Using PBEsol in VASP 6.6.1, I look for the biaxial strain in the (111) plane at which AlSb (zinc blende) reaches a band gap of 0.6 eV, within 0.1 eV. Runs are available at 0, +1.5, +3 and +4.5 % and at no other settings.

Starting at +1.5 %, I get 0.9 eV.

The value is above the target. To find the direction, I run a second point at +3 %, which gives 0.6 eV. It matches the target of 0.6 eV within the tolerance. Search complete.